We seek the thickness of a film with (110) faces for which the electron affinity of InN (zinc blende) equals 4.65 eV within 0.02 eV. The calculations are done with LDA using CP2K. Only the settings 3.6, 5.4, 7.1 and 8.9 Å were available for the runs.

We begin at 5.4 Å. The result is 4.92 eV. The result is above the target. With only one point, the direction is unknown. A run at 8.9 Å gives 5.11 eV. The last step went the wrong way. The next run is at 3.6 Å, on the other side. It gives 4.66 eV. This is close enough to the target value of 4.65 eV. The search therefore ends.